# Finding a crystal with a chosen mean nearest-neighbour distance among crystals of space group Pmm2 that contain oxygen

Which of these 12 crystals of space group Pmm2 that contain oxygen has a mean nearest-neighbour distance of 2.05 Å, within 0.02 Å? The mean nearest-neighbour distance is calculated for one candidate at a time with MACE-MPA-0 in MACE.

The mean atomic mass of each candidate is known in advance and listed here.

```
candidate	mean atomic mass (u)
WSnO5	55
Sr2NbBiO6	57
GaCuSn2O6	47
Ba2LaInCu2O7	59
Ca2Zn2S3O	40
Cu6B2C3O3	35
SiGe3O8	31
LiInSn2O6	46
SrCaHf2O6	58
HfTa3Se5O3	97
CrW2MoO12	44
NbSnPb2O6	72
```

For crystals of space group Pmm2 that contain oxygen, the mean atomic mass and the mean nearest-neighbour distance have mostly risen together in earlier results. So we pick candidates with that in mind. We start with LiInSn2O6 and get 2.02 Å. The result is too low. We move to GaCuSn2O6, whose mean atomic mass is higher at 47 u, and get 2.04 Å. This is the one. No further candidates are needed.